## Finding the biaxial strain in the (001) plane that gives K2PtSeS (Pmmm) a chosen minimum direct gap

For K2PtSeS (Pmmm) I look for the biaxial strain in the (001) plane at which the minimum direct gap comes to 3.47 eV, within 0.01 eV, using PBE0@PBE calculations in GPAW 26.7.0. For the structures I relied on a prior relaxation with LDA, a separate method from the one behind these numbers. Keep in mind that the only settings I am able to compute are -2.4, -1.6, -0.8 and 0 %.

To start, I take 0 % and get 3.50 eV. My first run used a setting at one end of the range, and the value came out too high. That leaves settings on one side only, so I try -0.8 % next, which gives 3.47 eV. The result lies within the tolerance of the target, so I am done after two runs.